We searched for the share of Cd replaced by Zn that brought the Debye temperature of CdS (zinc blende) to 355.0 K, to within 6.0 K, using PET-OMat-S calculations in UPET. Only a fixed set of settings was available for the simulations: 0, 25, 50, 75 and 100 %.

Starting at 0 %, the calculation returned 226.9 K.

The first run had used the setting at one end of the range, and its value came out too low. That left only settings on one side, so the next run used 50 %, which gave 278.8 K.

The change was in the right direction but too small, so 75 % was tried next and gave 314.8 K.

That step went the right way but not far enough, so the next run was at 100 %, further on. It gave 353.2 K.

That was close enough to 355.0 K, and the search ended after four runs.